Screening of crystals that contain nitrogen for a target effective electron mass

Among 11 crystals that contain nitrogen, a crystal with an effective electron mass of 0.207 mₑ, within 0.010 mₑ, is sought. Candidates are calculated one after the other with r2SCAN in the unnamed plane-wave code. Earlier calculations provide the minimum direct gap of every candidate, as shown below.

| candidate | structure | minimum direct gap (eV) |
|---|---|---|
| Al2GaB2N5 | R3m | 4.08 |
| Sc4AlInN6 | C2 | 2.09 |
| GaInN2 | Cm | 0.81 |
| TiCdN2 | P3m1 | 0.98 |
| AlGa2In3N6 | Cm | 1.06 |
| YGaN2 | R-3m | 2.37 |
| ScAlGa4N6 | Cm | 2.84 |
| ZnGa2SnN4 | I-42m | 1.08 |
| YGaN2 | P-4m2 | 2.14 |
| Al5AsN4 | I-4 | 2.38 |
| Al4GaN5 | R-3m | 4.90 |

In choosing candidates, use is made of earlier results for crystals that contain nitrogen, in which a larger effective electron mass was mostly found where the minimum direct gap was larger.

A first calculation was made for Sc4AlInN6, giving 0.430 mₑ. The last result lies above the target, which points to a crystal with a smaller minimum direct gap. GaInN2, at 0.81 eV, produces 0.095 mₑ. A linear estimate from the last two results places the target near a minimum direct gap of 1.24 eV. The closest remaining candidate is ZnGa2SnN4, at 1.08 eV, for which 0.116 mₑ was obtained. The search has been concluded without a match. On the basis of the results obtained so far and the rule used to guide the search, the wanted crystal is expected to have a minimum direct gap between 1.08 eV and 2.09 eV, but none of the untried candidates falls in that range. The closest result, 0.116 mₑ, was obtained for ZnGa2SnN4.